## Searching films that contain indium for a given surface energy

Among 8 films that contain indium, we look for one with a surface energy of 2.0 J/m² ± 0.1 J/m². Candidates are calculated one by one with PET-OMAD-S+D3(BJ) in UPET 0.3.1.

Earlier calculations give the mean nearest-neighbour distance of each candidate:

```
candidate	crystal structure	film	mean nearest-neighbour distance (Å)
AlGaInP3(11-20)	P3m1	8.0 Å	2.3542
SrIn2P2(11-20)	P6_3/mmc	4.1 Å	2.5790
In5SbP4(11-20)	R3m	6.4 Å	2.5484
Ga3InN4(010)	Cm	4.9 Å	1.9042
Al2GaIn2As5(11-20)	R3m	8.3 Å	2.4827
Ga3In2P5(11-20)	R3m	4.0 Å	2.3483
In2AsP(11-20)	R3m	6.3 Å	2.5540
InN(11-20)	wurtzite	5.4 Å	2.0831
```

For films that contain indium, a larger mean nearest-neighbour distance has mostly gone with a lower surface energy in earlier results, and the choice follows this.

1. The first candidate is In5SbP4(11-20). Its surface energy comes out as 0.9 J/m².
2. Too low, so next a crystal with a smaller mean nearest-neighbour distance: Ga3InN4(010), at 1.9042 Å. It gives 2.0 J/m².

With 2.0 J/m², Ga3InN4(010) meets the target. The search took two runs.